For ReMoS4 (single layer), the biaxial strain in its plane is sought at which the density of states near the Fermi level equals 0.519 states/eV per atom to within 0.005 states/eV per atom. The runs are done with PBEsol in CP2K. Runs are available only at -1.6, -0.8, 0, +0.8 and +1.6 %.

The run at +1.6 % comes first and gives 0.548 states/eV per atom. The starting setting lay at the limit of the range, and its value exceeded the target. All remaining candidates lay on one side of it. +0.8 % was tried next and gave 0.518 states/eV per atom. The value is close enough to the target, so no further run is needed. The search took two runs.